A strain normal to the plane of 1.6 %, within 0.3 %, was sought for FeCo3 (C2/m) by varying the biaxial strain in the (001) plane. All runs were performed with SevenNet-0 in SevenNet 0.13.0. Runs are restricted to the settings -2.4, -1.2, +1.2 and +2.4 %.

Initially, a value of -3.5 % was obtained at +2.4 %.

Because a crystal that is stretched in a plane usually gets thinner across it, a value that is too low indicates on which side the next setting should lie. Accordingly, +1.2 % was tried, with a result of -1.8 %.

A linear estimate from the last two runs places the target near -1.2 %. The run was made at -1.2 %, the closest setting available, and gave 1.7 %.

As this falls within the tolerance, no further settings were examined.